The question is at which strain along [0001] under uniaxial stress the transverse strain of ScTiC2 (R-3m) reaches -0.214 %, within 0.040 %. We answer it with SevenNet-l3i5 calculations in SevenNet. Only -2, -1, +1 and +2 % are possible settings for a run here.

The first calculation is at +2 %, and it gives -0.436 %. We are too low at the moment. We know that a crystal that is stretched in one direction usually shrinks across it. That points to -1 %, which gives 0.225 %. Drawing a line through the last two points puts the target near +1.0 %. We take +1 %, the closest option, and get -0.220 %. This is close enough to -0.214 %, within the tolerance. The search ends after three runs.